Using WC in Quantum ESPRESSO 7.5, we look for the biaxial strain in the (001) plane at which GaAl3N4 (P-43m) has an in-plane stress of -2.7 GPa, give or take 0.5 GPa. Only the settings -2, -1, +1 and +2 % can be used for runs.

At +1 %, the first calculation gives 2.6 GPa.

The next run uses -2 %. It was chosen because the value so far is too high and because more stretching needs more tensile stress. The result is -5.8 GPa.

A linear estimate based on the last two runs points to about -0.9 %. At -1 %, the closest setting available, we obtain -2.8 GPa.

With that, the target is reached within the tolerance and the workflow stops.